The question is at which biaxial strain in the (0001) plane the mean nearest-neighbour distance of Mo4Te7S (P3m1) reaches 2.680 Å, to within 0.001 Å. We answer it by calculation with rev-vdW-DF2 in VASP. It is worth stating the constraint explicitly: the only settings available for runs are -2.4, -1.2, 0 and +1.2 %.

The first run, at -1.2 %, gives 2.675 Å. The value so far is too low. Since stretching a crystal usually moves its atoms apart, the next setting should lie on the side this indicates, and so we take 0 %, which gives 2.682 Å. Here the search ends without a match. The settings -1.2 % and 0 % are neighbours, and the target of 2.680 Å falls between their results, but neither result lies within the tolerance. The closer of the two is 0 %, at 2.682 Å. A straight line between the two results would reach the target at about -0.3 %.